**Finding the biaxial strain in the (100) plane at which Y2Si2O7 (C2/m) reaches a wanted mean nearest-neighbour distance**

Using SevenNet with SevenNet-l3i5, we search for the biaxial strain in the (100) plane at which the mean nearest-neighbour distance of Y2Si2O7 (C2/m) equals 1.753 Å, allowing 0.001 Å. Runs can be performed at -3, -2, -1 and 0 %, but not at any intermediate setting.

The first calculation, at 0 %, yields 1.758 Å. Given that stretching a crystal usually moves its atoms apart, we step from a result that is too high to -2 %. There we find 1.749 Å. Drawing a straight line through the latest two points puts the target near -1.1 %. At -1 %, the closest setting, the result is 1.753 Å. This matches the target of 1.753 Å within the tolerance, so the search ends.